At which strain along [100] under uniaxial stress does the volume per atom of Al2Ga2SiO8 (C2/m) come to 10.241 Å³, within 0.007 Å³? This is determined with PET-OMat-S in UPET 0.3.1. Calculations are available for -0.8, 0, +0.8 and +1.6 % only.

The first calculation, at +1.6 %, results in 10.278 Å³. So far the value is too high. 0 % is tried next, since stretching a crystal usually gives it more volume. It gives 10.193 Å³.

From the last two runs, a straight line suggests about +0.90 %. The closest setting available is +0.8 %, which yields 10.236 Å³. The target is thus met within the tolerance after three runs.